Which of the 12 crystals of three elements has an effective hole mass of 2.036 mₑ, within 0.070 mₑ? To answer this, candidates were calculated one after another with revPBE in Quantum ESPRESSO 7.5. The crystal structures used in these calculations had previously been relaxed with PBE. Prior calculations have established the band gap of all the candidates, and we summarise them as follows.

| candidate | band gap (eV) |
|---|---|
| YNbO4 (P-4m2) | 1.729 |
| ZnSiN2 (P3m1) | 0.654 |
| LuNbO4 (P-4m2) | 1.820 |
| MgAl2O4 (R3m) | 4.533 |
| NbAlO4 (I4_1/a) | 2.973 |
| Y2ZnO4 (R3m) | 2.439 |
| ScInN2 (R-3m) | 1.910 |
| Zn2TeSe (P3m1) | 0.550 |
| Na3Li3As2 (P3m1) | 0.730 |
| ScAlN2 (R-3m) | 0.845 |
| ScGaN2 (R-3m) | 1.514 |
| Si5SnC6 (Cm) | 1.412 |

For crystals of three elements, previous calculations indicate that those with a larger band gap mostly also have a larger effective hole mass, and the next candidate was chosen on this basis.

Zn2TeSe was calculated first, with an effective hole mass of 0.220 mₑ.

Since the value was too low, NbAlO4 was calculated next, its band gap of 2.973 eV being larger. The result was 1.069 mₑ.

To raise the value, a candidate with a larger band gap was selected. MgAl2O4, with 4.533 eV, gave 2.031 mₑ.

As the value lies within the tolerance, this is the crystal sought, found after three runs.